The effective hole mass is calculated with PBEsol in CP2K 2026.2 for one candidate at a time, until one of 8 single layers gives 1.4 mₑ within 0.1 mₑ.

The band gap of each candidate is known from earlier calculations and is listed below.

```
candidate	band gap (eV)
Sn2PNCl2	0.652
HgCl2	2.459
Pt2Sn2Se5S3	0.780
GaS	2.482
WMoSe2S2	1.669
BiSbS3	0.696
BiSbSe3	0.599
BiSbTe3	0.752
```

Earlier results for single layers show that those with a larger band gap mostly have a larger effective hole mass. This is used to guide the choice of candidates.

1. The search starts with BiSbS3, for which 0.8 mₑ is obtained.
2. The result is too low. Pt2Sn2Se5S3, whose band gap is larger at 0.780 eV, follows and gives 0.4 mₑ.
3. The result for Pt2Sn2Se5S3 moved away from the target, against the rule of thumb, so the band gap is not all that counts. The search is continued. Since the value is too low, WMoSe2S2 is calculated next for its larger band gap of 1.669 eV. The result is 0.5 mₑ.
4. Since the value is too low, HgCl2 is calculated next for its larger band gap of 2.459 eV. The result is 1.4 mₑ.

This crystal is therefore the one that was sought, and the search ends.